# Matching a wanted elastic constant C13 within a set of crystals that contain silicon

The target is an elastic constant C13 of 80.9 GPa, within 2.0 GPa. There are 12 crystals that contain silicon to choose from. Each is calculated in turn with PET-MAD-S 1.6 in UPET. Earlier calculations give the volume per atom of each candidate. The table lists these values.

```
candidate	volume per atom (Å³)
Si3Ge4Pb (R3m)	23.76
MgSiO3 (R-3)	8.76
MoSiAs (P4/nmm)	15.11
Li2WSiO6 (P4/m)	9.45
Si3Ge9Sn4 (P3m1)	25.32
BaAl4Si3 (P4/mmm)	21.40
Hf2SiN4 (I-42d)	12.18
SiSn (R-3m)	27.26
SiGe (R-3m)	21.39
HfSiSe (P4/nmm)	18.45
SiC (P6_3mc)	10.36
NaSiSn (P4/nmm)	26.10
```

For crystals that contain silicon, earlier results link the volume per atom and the elastic constant C13. A larger volume per atom mostly means a lower elastic constant C13. The choice of candidates follows this rule.

First, HfSiSe is calculated. The result is 64.8 GPa. The value falls short of the target. MoSiAs, whose volume per atom is smaller at 15.11 Å³, is calculated next. It gives 81.7 GPa. The value fits the target within the tolerance. The search ends after two runs.